Sought: a crystal among 12 films with (001) faces whose ionisation energy is 5.1 eV, within 0.2 eV. The ionisation energy is obtained with PBEsol in Quantum ESPRESSO 7.5, for one candidate at a time. Relaxation of the crystal structures had been carried out with PBE in advance.

Values of the band gap from earlier calculations are given below for all candidates.

| candidate | crystal structure | film | band gap (eV) |
|---|---|---|---|
| Ti2Ge3O10(001) | – | 7 Å, Ti at the surface | 1.5 |
| ScTaO4(001) | P2/c | 5.2 Å | 3.0 |
| Hf2Ge3O10(001) | – | 7 Å, Hf at the surface | 1.4 |
| ZrGeO4(001) | – | 11 Å, O at the surface | 3.6 |
| HfGeO4(001) | I4_1/a | 7.9 Å | 3.5 |
| MgF2(001) | rutile | 10.8 Å | 6.0 |
| SiO2(001) | P4_12_12 | 8.9 Å | 3.5 |
| GeO2(001) | – | 9 Å, O at the surface | 1.9 |
| ZrO2(001) | P4_2/mnm | 8.2 Å | 3.0 |
| SnSe(001) | rock salt | 9.0 Å | 0.3 |
| Hg2As3I(001) | C2/c | 4.2 Å | 1.2 |
| HfSiO4(001) | I4_1/a | 10.5 Å | 4.6 |

A trend known from earlier results for films with (001) faces was used: a larger band gap mostly goes with a higher ionisation energy. SiO2(001) is calculated first. An ionisation energy of 8.2 eV is obtained. Since the value is too high, a candidate with a smaller band gap is chosen. SnSe(001) (0.3 eV) gives 4.3 eV. A straight line through the last two results puts the target at a band gap of about 1.0 eV. Of the remaining candidates, Hg2As3I(001) comes closest with 1.2 eV, and it gives 5.1 eV. The target of 5.1 eV is matched within the tolerance by this crystal, and the search was closed after three runs.